TM calculations in VASP, one candidate at a time, are used to find which of 13 crystals of space group P3m1 has a band gap of 1.3 eV to within 0.1 eV.

Known volumes per atom of the candidates, from earlier calculations:

```
candidate    volume per atom (Å³)
GaSiCN                       10.7
InSiCN                       12.5
In3NiPd                      18.5
ScAl5N6                      11.0
In3NiCu                      17.9
ScIn5N6                      15.4
BeCd5Te4Se2                  30.2
Cd5HgTe4Se2                  32.4
ScGa5N6                      12.0
In3NiAg                      19.3
Ge3C                         16.8
AlIn3As3N                    23.3
SiGe3                        21.5
```

For crystals of space group P3m1, earlier results link volume per atom and band gap: where the volume per atom is larger, the band gap is mostly smaller. This sets the order of the search. ScGa5N6 is calculated first and gives 2.0 eV. Above target. Next is Ge3C, with a larger volume per atom of 16.8 Å³: 0.0 eV. Linear estimate: target near volume per atom 13.7 Å³. InSiCN, at 12.5 Å³, is closest among those left and gives 1.6 eV. Drawing a straight line through the last two results gives about 13.3 Å³ for the volume per atom. Of those left, ScIn5N6 (15.4 Å³) is nearest: 0.3 eV. After four runs, no crystal was found. The search rule and the results point to a volume per atom from 12.5 Å³ to 15.4 Å³. No remaining candidate lies in that window. Closest so far: InSiCN, with 1.6 eV.